The aim is to find, among 11 crystals of space group P4_2/mnm, one with a Young's modulus of 71.2 GPa, to within 9.0 GPa. Candidates are calculated one after another with PBE, using VASP. Here are the volumes per atom of all candidates, taken from earlier calculations.

\begin{tabular}{lr}
\hline
candidate & volume per atom (Å³) \\
\hline
HfO2 & 12.691 \\
ZrO2 & 13.085 \\
NiF2 & 11.462 \\
Li3AgO3 & 10.852 \\
CoF2 & 11.962 \\
ZnO & 12.990 \\
SnO2 & 12.617 \\
MnF2 & 13.480 \\
SiO2 & 8.046 \\
TiO2 & 10.679 \\
GeO2 & 9.754 \\
\hline
\end{tabular}

Earlier results for crystals of space group P4_2/mnm show that those with a larger volume per atom mostly have a lower Young's modulus. This guides the choice of the next candidate.

First calculated: ZnO, giving 93.9 GPa.

Since the value lies above the target, we take ZrO2, whose volume per atom is larger at 13.085 Å³. Its result is 240.3 GPa.

Contrary to the rule of thumb, ZrO2 lands further from the target. The volume per atom is clearly not all that counts. We continue. Since the value lies above the target, we take MnF2, whose volume per atom is larger at 13.480 Å³. Its result is 74.8 GPa.

The result is within the tolerance. This is the crystal we were searching for.